### A survey of crystals of space group P4/mmm for a chosen volume per atom

Calculations with CP2K at the PBE level are applied to 11 crystals of space group P4/mmm, one at a time, to find a crystal whose volume per atom is 16.2 Å³ within 0.2 Å³.

The following table records the mean atomic mass, already known for every candidate.

```
candidate   mean atomic mass (u)
Lu3InN4                    86.97
MnCdO2                     49.84
Sr3Ta2SnO9                 59.16
ZrHfS4                     66.33
SrCaSn2O6                  46.11
NbSnPb2O6                  72.20
CoRuSi2                    54.04
Sr2HfRuO6                  55.08
ZrMoN2                     53.80
NbIr                      142.56
BaSrHf2O6                  67.79
```

Among crystals of space group P4/mmm, earlier results indicate that a higher mean atomic mass mostly goes together with a larger volume per atom, which served as a guide in selecting the next candidate. The first candidate is Sr3Ta2SnO9, whose volume per atom comes out as 14.0 Å³. Since the target is undershot, the next candidate is Lu3InN4, whose mean atomic mass is higher at 86.97 u, and it returns 13.5 Å³. Contrary to the guiding rule, the result for Lu3InN4 lies further from the target, so factors other than the mean atomic mass also play a part. Since the target is undershot, the next candidate is NbIr, whose mean atomic mass is higher at 142.56 u, and it returns 16.1 Å³. This crystal is therefore the one that was sought, and the search ended there.